## Search over pressure for a given density of In3Cu5O4 (Cm)

This section determines, by PBE calculations in VASP, the pressure that brings the density of In3Cu5O4 (Cm) to 6.51 g/cm³ with a tolerance of 0.03 g/cm³. The available runs are restricted to 0, 2.5, 5 and 7.5 GPa.

A first calculation at 0 GPa returns 6.07 g/cm³.

It is known that pressure raises the density. With the present value too low, the search therefore moves to 5 GPa, which returns 6.51 g/cm³. That lies within tolerance of the target of 6.51 g/cm³, and the search stops after two runs.